### Search among crystals that contain indium for a chosen volume per atom

We searched 15 crystals that contain indium for one with a volume per atom of 12.25 Å³, to within 0.70 Å³. Candidates were calculated one after the other with MACE-MPA-0 in MACE.

Before the search, the mean atomic mass of each candidate was already available. It is listed below.

| candidate | structure | mean atomic mass (u) |
|---|---|---|
| GaInB2N4 | Pm | 32.8 |
| Li4In2CoCu | R3m | 47.5 |
| Ga2InN3 | Imm2 | 49.4 |
| RbInSiO4 | P6_3 | 41.8 |
| GaIn4Sb4N | Cm | 103.0 |
| GaInBP3 | Cm | 48.0 |
| YAl2InO6 | R32 | 35.4 |
| InB6Sb5P2 | R3m | 60.7 |
| Zr2InCuAu | Cmmm | 111.6 |
| Hf2In2O7 | C2/m | 63.5 |
| In2Ag3BiO6 | C2/m | 71.5 |
| GaIn3SbN3 | Pmm2 | 72.2 |
| In2GeSnO7 | Cm | 48.5 |
| ScInN2 | R-3m | 46.9 |
| Ba10Al10InPb | Pmm2 | 89.3 |

In earlier results for crystals that contain indium, the mean atomic mass and the volume per atom mostly rise together, so that a higher mean atomic mass goes with a larger volume per atom. We use this to pick candidates. We started with Hf2In2O7, which gives 15.61 Å³. The value lies above the target. A crystal with a lower mean atomic mass is therefore next: Ga2InN3, whose mean atomic mass is 49.4 u. It gives 12.96 Å³. Fitting a straight line to the last two results gives a mean atomic mass of about 45.6 u for the target. The next candidate is ScInN2 (46.9 u), the nearest one remaining, which gives 12.17 Å³. This crystal therefore meets the requirement, and no further candidates need to be calculated.